Goal: a band gap of 0.804 eV (within 0.010 eV) for ZnPbS2 (P-6m2), to be reached by adjusting the pressure. All runs used PBEsol in Quantum ESPRESSO 7.5. The crystal structures had been relaxed with rev-vdW-DF2 before these calculations. We could run the calculations at 0, 0.5, 1 and 1.5 GPa, and at no other settings.

Started at 0 GPa. Result: 0.917 eV. The first run had used a setting at one end of the range, and its result was too high. Only settings on one side were left, so 0.5 GPa came next. It gave 0.867 eV.

A linear estimate placed the target at about 1.13 GPa. The run was made at 1 GPa instead, as the nearest possible setting, and gave 0.843 eV. A straight line through the last two runs reached the target at about 1.81 GPa. The nearest available setting was 1.5 GPa, which gave 0.782 eV. The search stopped without success. Runs at the neighbouring settings 1 GPa and 1.5 GPa fell on either side of the target, 0.804 eV, both outside the tolerance. 1.5 GPa was the closer, with 0.782 eV. By linear interpolation the target corresponded to about 1.32 GPa.